For ZnS (zinc blende), we look for the strain along [001] under uniaxial stress that brings the volume per atom to 19.251 Å³, allowing a deviation of 0.008 Å³, and we do so by running PBEsol calculations in GPAW. The calculations, however, can be carried out only at -1.6, -0.8, 0, +0.8 and +1.6 %, so any answer has to come from among these settings.

The search opens with a run at 0 %, which gives 19.193 Å³. To correct a value that is too low, we use the fact that stretching a crystal usually gives it more volume. It points to +1.6 % as the next setting, for which we find 19.268 Å³. Since the target falls between the values found at 0 % and +1.6 %, the next run is at +0.8 %, in between, and it yields 19.230 Å³. The neighbouring settings +0.8 % and +1.6 % give results on either side of the target of 19.251 Å³, yet neither falls within the tolerance. The closer of the two is +1.6 %, with 19.268 Å³, and a straight line between the two results would reach the target at about +1.24 %.

The following table brings together the runs from the preceding discussion, arranged in the order in which they were done.

| strain (%) | volume per atom (Å³) |
|---|---|
| 0 | 19.193 |
| 1.6 | 19.268 |
| 0.8 | 19.230 |